**Selection among crystals of space group F-43m by density**

Problem: from 14 crystals of space group F-43m, find a crystal with a density of 5.0 g/cm³ (tolerance 0.3 g/cm³). The density is computed with LAK in VASP for one candidate at a time.

Known mean atomic masses of the candidates:

```
candidate   mean atomic mass (u)
BaTaSbO6                    59.6
NbVMo2                      83.9
TaPbSbO6                    67.3
BaSrZrSnO6                  53.1
ZrSiO4                      30.6
Li2GaIr                     69.0
GeCO4                       24.8
TaW2Mo                     161.1
BaSrHfTiO6                  54.7
SrTaSbO6                    54.0
Li2AlRh                     35.9
Mg2CdPb                     92.1
NaSrHfNbO6                  47.8
Fe2PtSn                    106.4
```

For crystals of space group F-43m, earlier results indicate that a higher mean atomic mass mostly goes with a higher density. The search uses this relation.

1. For BaSrZrSnO6, chosen first, the result is 6.1 g/cm³.
2. A candidate with a lower mean atomic mass should bring the value down. The next one is Li2AlRh, whose mean atomic mass is 35.9 u, and it gives 4.4 g/cm³.
3. A linear estimate places the target near a mean atomic mass of 42.0 u. The next candidate is NaSrHfNbO6 (47.8 u), the closest of those remaining, with a result of 5.9 g/cm³.

Taken together, the results so far and the rule that guided the search place the wanted crystal at a mean atomic mass between 35.9 u and 47.8 u. None of the untried candidates falls in that range, so the search ends without a match. The closest result was that of Li2AlRh, at 4.4 g/cm³.